Target: a volume per atom of 12.445 Å³, within 0.900 Å³, among 10 crystals of space group P3m1. Each candidate is calculated separately with PET-OMat-S in UPET 0.3.1.

Known mean atomic mass of the candidates:

| candidate | mean atomic mass (u) |
|---|---|
| CuAuPdSn | 121.4 |
| Cr3RuCN3 | 38.9 |
| AlGaB2N4 | 21.8 |
| Hg6Te2SeS3 | 136.2 |
| NiTeSe | 88.4 |
| Sc3BN4 | 25.2 |
| Mg6Cd2Se3S5 | 48.0 |
| Al2InSb2As | 81.2 |
| Ge11C | 67.6 |
| TiCrMoN3 | 39.6 |

Trend for crystals of space group P3m1 from earlier results: higher mean atomic mass, mostly larger volume per atom. The search follows this trend.

The first candidate is NiTeSe. Its volume per atom comes out as 20.414 Å³.

Since the result exceeds the target, the search turns to Mg6Cd2Se3S5, whose mean atomic mass is lower, at 48.0 u. Its result is 25.219 Å³.

For Mg6Cd2Se3S5 the value departs from the target despite its mean atomic mass. Factors other than mean atomic mass play a role, and the search goes on. Since the result exceeds the target, the search turns to AlGaB2N4, whose mean atomic mass is lower, at 21.8 u. Its result is 8.542 Å³.

A straight line through the previous two results gives a mean atomic mass of about 27.9 u for the target. Next is Sc3BN4 (25.2 u), the nearest remaining, with 12.721 Å³.

This crystal satisfies the tolerance for the target value 12.445 Å³, which ends the search after four runs.